The aim is to find the pressure that brings the lattice parameter a of Al3Co2CuW2 (Pmmm) to 3.60 Å within 0.01 Å. We calculate this with PBE in VASP. We compute this quantity only at 0, 4, 8 and 12 GPa.

The search begins at 0 GPa, which yields 3.64 Å.

With the current value too high, we turn to 8 GPa, because pressure usually shortens the lattice parameters. This run yields 3.60 Å.

The result meets the tolerance, and no further runs are needed.